Which of 11 crystals that contain oxygen has an electronic permittivity of 4.0, within 0.1? The electronic permittivity is calculated for one candidate at a time with PBEsol in Quantum ESPRESSO.

Earlier calculations give the band gap of every candidate. These values are collected in the following table.

```
candidate	structure	band gap (eV)
LaAlO3	Imma	3.7
NbInO4	P2/c	3.2
SiO2	C2/c	5.7
GaInO3	P6_3/mmc	1.5
TaAgO3	cubic perovskite	1.6
Li2WO4	spinel	4.7
Hf3SnO8	P-43m	3.9
ZrSiGe2O8	Cmmm	2.2
LiTaO3	R-3	4.4
Zr3HfO8	P-42m	4.1
ZrHfSi2O8	I-4m2	4.8
```

Among crystals that contain oxygen, a larger band gap has in earlier results mostly gone together with a lower electronic permittivity. The search draws on this tendency.

A first calculation for Hf3SnO8 gives an electronic permittivity of 5.1. Too high a result points to a crystal with a larger band gap. The choice is ZrHfSi2O8, with 4.8 eV. It yields 4.1. The tolerance is satisfied. The search ends with this crystal.